Screening crystals of space group Cmmm for a specified band gap

Aim: to find which of 12 crystals of space group Cmmm has a band gap of 1.04 eV, within 0.09 eV. The band gap is calculated with optB88-vdW in CP2K, one candidate at a time. The table below lists the mean nearest-neighbour distance of each candidate, taken from earlier calculations.

```
candidate  mean nearest-neighbour distance (Å)
HfSi                                     2.707
TiSi                                     2.633
Ta2O5                                    1.932
NbSbCl8                                  2.414
TiBr2F2                                  2.137
HfSnO4                                   2.086
HfSiO4                                   1.857
NbSbF8                                   1.970
ZrSi                                     2.739
SiGeO4                                   1.824
Zr3HfN4                                  2.265
TiGeO4                                   1.934
```

Earlier results for crystals of space group Cmmm show that those with a larger mean nearest-neighbour distance mostly have a smaller band gap. This guides the choice of candidates.

TiGeO4 is calculated first, giving a band gap of 1.15 eV. Too high. Moving to a larger mean nearest-neighbour distance, the search takes NbSbF8, whose mean nearest-neighbour distance is 1.970 Å, and obtains 2.33 eV. The result for NbSbF8 moved away from the target, contrary to the working rule, so the mean nearest-neighbour distance is not all that counts. The search continues. Since the value lies above the target, NbSbCl8 is chosen for its larger mean nearest-neighbour distance of 2.414 Å. Its result is 1.03 eV. The result matches the target of 1.04 eV, so this crystal is the one looked for, found after three runs.